This section describes a search for the thickness of a film with (11-20) faces that brings the mean nearest-neighbour distance of GaAlN2 (P3m1) to 1.8642 Å, within 0.0010 Å. All runs use PET-OMat-S+D3(BJ) in UPET. The set of admissible settings is restricted to 4.8, 6.3, 7.9 and 9.5 Å.

An initial calculation at 6.3 Å yields 1.8490 Å. The result lies below the target. To establish which way the value moves, a further run is made at 9.5 Å. It yields 1.8682 Å. With the target bracketed by 6.3 Å and 9.5 Å, the setting 7.9 Å between them is chosen next. The result is 1.8647 Å. This value agrees with the target of 1.8642 Å within the tolerance, so no further run is required.